Let's find the biaxial strain in the (001) plane at which the effective hole mass of ZnGeN2 (Pna2_1) hits 0.459 mₑ, within 0.004 mₑ. We use Quantum ESPRESSO 7.5 with PBE for each run. The list of possible settings is short: -2, -1, 0, +1 and +2 %. Nothing outside that list can be run.

At -2 %, our first calculation comes out at 0.481 mₑ. Since the first run sat at one end of the range and its value was already too high, there is only one direction left to go. So we move to -1 %, which gives 0.469 mₑ. Putting a straight line through the last two results puts the target at roughly -0.2 %. The closest setting is 0 %, and there we get 0.458 mₑ. Close enough, so no further runs are needed.